**Setting the band gap of YBe2N2Cl (P-6m2) by varying the biaxial strain in the (0001) plane**

We determine the biaxial strain in the (0001) plane at which YBe2N2Cl (P-6m2) has a band gap of 1.346 eV. The tolerance is 0.030 eV. Calculations use PBE as implemented in VASP 6.6.1. Calculations are available only at -1.6, -0.8, 0, +0.8 and +1.6 %.

The initial setting is 0 %. It yields 1.120 eV.

This value is too low. One run does not show the direction, so we try +0.8 %. It gives 1.261 eV.

A straight line through the last two runs reaches the target near +1.28 %. The nearest available setting is +1.6 %. It gives 1.396 eV.

No available setting meets the target. The neighbouring settings +0.8 % and +1.6 % bracket 1.346 eV, but both miss the tolerance. +1.6 % comes closest and gives 1.396 eV. A straight line between the two results crosses the target near +1.30 %.